Screening crystals of three elements for a wanted value of maximum zone-centre phonon frequency without LO shift

I want to find, among 14 crystals of three elements, one with a maximum zone-centre phonon frequency without LO shift of 361 cm⁻¹ within 20 cm⁻¹. Each candidate is calculated separately with PW91 in SIESTA.

I start from the mean nearest-neighbour distances found in earlier calculations, listed here for each candidate.

| candidate | mean nearest-neighbour distance (Å) |
|---|---|
| IrWO4 (Cmmm) | 1.9853 |
| HgSnS2 (P4/mmm) | 2.8276 |
| Na3LiI4 (P-43m) | 2.9461 |
| B2SbAs (P3m1) | 2.1587 |
| K10BrN3 (P-6m2) | 2.8915 |
| AlInO3 (R3m) | 1.9644 |
| Ge2SnC (P-6m2) | 2.2032 |
| Ni3AuSn4 (P2/m) | 2.5937 |
| HfCrFe2 (P4/mmm) | 2.5013 |
| NbRu6Mo (P4/mmm) | 2.7220 |
| ZnNiS2 (C2/m) | 2.2717 |
| BaPI (Cc) | 2.9306 |
| MgSnN2 (P3m1) | 2.0839 |
| GaIn2Sb3 (Imm2) | 2.7667 |

Earlier results for crystals of three elements show that those with a larger mean nearest-neighbour distance mostly have a lower maximum zone-centre phonon frequency without LO shift. I use this to choose the next candidate.

My first choice is NbRu6Mo, which gives 204 cm⁻¹.

The value is too low, so the next candidate is HfCrFe2, with a smaller mean nearest-neighbour distance of 2.5013 Å. It yields 294 cm⁻¹.

A straight line through the last two results puts the target at a mean nearest-neighbour distance of about 2.3370 Å. Of the crystals left, ZnNiS2 comes nearest (2.2717 Å), and it gives 352 cm⁻¹.

This is the crystal I was looking for, found after three runs.